**Finding a crystal with a chosen work function among films with (111) faces that contain tin**

Here we have 9 films with (111) faces that contain tin, and we look for one with a work function of 4.0 eV, within 0.1 eV. The work function is calculated for one candidate at a time with PBEsol in GPAW.

The table below lists the mean nearest-neighbour distance for each candidate, taken from earlier calculations.

```
candidate       crystal structure                     film  mean nearest-neighbour distance (Å)
Nb3Sn(111)                      –   7 Å, Sn at the surface                                2.864
Nb9Au2Sn(111)                   –   7 Å, Au at the surface                                2.851
Ag2Sn(111)                      –   8 Å, Ag at the surface                                2.863
Nb9Ga2Sn(111)                   –   7 Å, Ga at the surface                                2.835
Nb9Zn2Sn(111)                   –   7 Å, Zn at the surface                                2.829
Al6AgSn(111)                    –   9 Å, Sn at the surface                                2.838
Sr2Sn3Bi3(111)                  –  12 Å, Sn at the surface                                3.297
SnSb2(111)                      –   8 Å, Sb at the surface                                3.300
In4Au3Sn2(111)                  –  11 Å, Sn at the surface                                2.832
```

To choose well, we use what earlier results show for films with (111) faces that contain tin, namely that a larger mean nearest-neighbour distance mostly comes with a smaller work function. Our first candidate, Nb9Ga2Sn(111), gives 4.8 eV. The value is above the target. We move to a larger mean nearest-neighbour distance and pick Sr2Sn3Bi3(111), with 3.297 Å, which gives 3.4 eV. That is too low, so next we try a crystal with a smaller mean nearest-neighbour distance: Nb3Sn(111), whose mean nearest-neighbour distance is 2.864 Å. It gives 4.7 eV. Here the search comes to an end without a hit. To see why, look at the range: based on what we have computed and the rule behind the search, the mean nearest-neighbour distance should sit between 2.864 Å and 3.297 Å. Every candidate still left lies outside it. Of the crystals we did compute, Sr2Sn3Bi3(111) came closest, with 3.4 eV.